### Selection among crystals of space group I-4m2 by density

Calculations with PET-MAD-S 1.6 in UPET 0.3.1 are carried out on 11 crystals of space group I-4m2, one at a time, to find one with a density of 4.797 g/cm³, within 0.200 g/cm³.

For all candidates, the mean atomic mass is available in advance. The values are as follows.

\begin{tabular}{lr}
\hline
candidate & mean atomic mass (u) \\
\hline
CsAlH4 & 27.3 \\
HfTiSi2S8 & 44.9 \\
CaMgNCl & 28.5 \\
SiGe4 & 63.7 \\
RbZn2AsS & 64.6 \\
W4SN & 130.2 \\
PdSi & 67.3 \\
Al5As3P2 & 42.2 \\
Ga2InAsP2 & 65.2 \\
Mg2Zn2HgSe5 & 77.5 \\
CdPb4Se5 & 133.6 \\
\hline
\end{tabular}

In earlier results for crystals of space group I-4m2, those with a higher mean atomic mass have mostly shown a higher density. The search makes use of this relation when selecting candidates.

The search begins with CsAlH4. Its density is calculated to be 2.289 g/cm³. Being below the target, this result points to a crystal with a higher mean atomic mass. Al5As3P2, whose mean atomic mass is 42.2 u, gives 3.191 g/cm³. Fitting a straight line to the last two points gives a mean atomic mass of roughly 68.7 u for the target. Among the candidates left, PdSi, with 67.3 u, is closest. Its result is 7.206 g/cm³. A linear estimate from the two most recent results puts the target near a mean atomic mass of 52.2 u. The nearest remaining candidate is HfTiSi2S8 (44.9 u), which yields 3.673 g/cm³. The straight line through the two latest results reaches the target at a mean atomic mass near 52.0 u. SiGe4, whose mean atomic mass of 63.7 u is the closest among those left, gives 4.744 g/cm³. This crystal is therefore the one sought, and the search ends after five runs.